**Crystals of space group C222: locating a crystal with a prescribed density of states near the Fermi level**

We searched 12 crystals of space group C222 for a crystal whose density of states near the Fermi level equals 0.46 states/eV per atom to within 0.01 states/eV per atom, calculating one candidate at a time with LDA in VASP 6.6.1.

Earlier calculations had given the mean nearest-neighbour distance of every candidate. These values are collected in the following table.

| candidate | mean nearest-neighbour distance (Å) |
|---|---|
| TiMo2Si6 | 2.5019 |
| Ta2NbGe6 | 2.6373 |
| AgAuSn8 | 2.8402 |
| NbMo2Si6 | 2.5309 |
| AuPdSn8 | 2.7732 |
| NbW2Si6 | 2.5351 |
| Ta2NbSi6 | 2.5562 |
| Ta2NbAl6 | 2.6876 |
| TiTa2Si6 | 2.5424 |
| TiNb2Si6 | 2.5488 |
| NiAuSn8 | 2.6896 |
| Hf2TiSi6 | 2.5928 |

The choice was guided by earlier results for crystals of space group C222, in which a larger mean nearest-neighbour distance mostly went with a higher density of states near the Fermi level. The first candidate was NiAuSn8, for which the density of states near the Fermi level came out as 0.38 states/eV per atom. The result was too low, so a crystal with a larger mean nearest-neighbour distance was chosen next: AuPdSn8, with a mean nearest-neighbour distance of 2.7732 Å. It gave 0.38 states/eV per atom. The value was below the target. A crystal with a larger mean nearest-neighbour distance, AgAuSn8 at 2.8402 Å, was calculated next and yielded 0.45 states/eV per atom. This matched the target of 0.46 states/eV per atom within the tolerance, so this crystal was the one being looked for.